Finding the biaxial strain in the (100) plane that gives Al5InN6 (Cm) a target mean nearest-neighbour distance

The aim is to find the biaxial strain in the (100) plane at which Al5InN6 (Cm) has a mean nearest-neighbour distance of 1.9250 Å (tolerance 0.0008 Å). Calculations were run with CHGNet 0.3.0 in the chgnet package. The available settings are limited to -1.2, 0, +1.2 and +2.4 %.

Run 1 is at 0 % and gives 1.9201 Å.

The value so far is too low. Since stretching a crystal usually moves its atoms apart, the next run used +1.2 %, which gave 1.9248 Å. That lies close enough to 1.9250 Å, and the search stops after two runs.